For Ge (P6_3/mmc), we need the pressure at which its lattice parameter c comes to 6.4874 Å within 0.0070 Å. We find it with Tersoff runs in LAMMPS. Only the settings 0, 1.5, 3 and 6 GPa are available for runs.

The first run, at 3 GPa, gives 6.4525 Å.
So far the result is too low. Given that pressure usually shortens the lattice parameters, 0 GPa is the natural next step, and it gives 6.5318 Å.
From a straight line through the two latest results, the target should lie near 1.7 GPa. The closest setting, 1.5 GPa, gives 6.4905 Å.
The target of 6.4874 Å is thus met within the tolerance after three runs.